Cd4Hg2Se5S (Cm): the share of Hg replaced by Zn required for a given volume per atom

It was to be found at which share of Hg replaced by Zn the volume per atom of Cd4Hg2Se5S (Cm) comes to 26.184 Å³, within 0.100 Å³. For this, calculations were run with r2SCAN in the unnamed code. Calculations are restricted to the settings 0, 25, 50, 75 and 100 %, and no others can be run.

The search was started at 50 %, where 27.263 Å³ was obtained. Too high a value was obtained, and one run does not show which way to go. A second run at 25 % gave 27.864 Å³.

From a straight line through the last two runs, the target is expected at about 95 %. The closest available setting is 100 %, and it gave 26.152 Å³. With this result the target of 26.184 Å³ is reached within the tolerance, and the search was ended after three runs.